Solving for strain along [010] under uniaxial stress at a prescribed transverse strain of Ca2ZnPt (Amm2)

Target: a transverse strain of 0.42 % within 0.04 % for Ca2ZnPt (Amm2). Variable: strain along [010] under uniaxial stress. Calculations: PET-MAD-S 1.6, UPET 0.3.1. Only the settings -1.6, -0.8, +0.8 and +1.6 % are available for calculation.

First result, at +0.8 %, is -0.22 %. It is known that a crystal that is stretched in one direction usually shrinks across it. With the value too low, the search moves to -0.8 %, which gives 0.21 %. By a straight line through the last two points, the target lies at about -1.58 %. Next run at -1.6 %, the nearest possible setting, gives 0.43 %. This is within the tolerance, and the search ends.